At which pressure does the lattice parameter b of TiNiSi4 (Amm2) reach 3.556 Å, within 0.003 Å? Calculations with PBE in VASP are used to find out. The available settings are limited to 0, 2, 4 and 8 GPa.

At 2 GPa, the first result is 3.540 Å.

The value so far is too low. Since pressure usually shortens the lattice parameters, the next run uses 0 GPa, which gives 3.557 Å. This result is within tolerance, and the search is done.